Biaxial strain in the (001) plane needed for a chosen mean nearest-neighbour distance in Sr2SnO4 (I4/mmm)

Which biaxial strain in the (001) plane brings the mean nearest-neighbour distance of Sr2SnO4 (I4/mmm) to 2.1626 Å within 0.0006 Å? Runs with rigid-ion Morse in LAMMPS answer this. The search is limited to -2, -1, 0, +1 and +2 %. Runs at other settings are not possible.

We start at 0 %. The result is 2.1636 Å.

Because stretching a crystal usually moves its atoms apart, a result that is too high calls for a move toward -1 %. That run gives 2.1608 Å. No setting meets the target. -1 % and 0 % are neighbours, and the target of 2.1626 Å lies between their results. Neither is within the tolerance. The closest is 0 %, with 2.1636 Å. A straight line between the two reaches 2.1626 Å at about -0.4 %.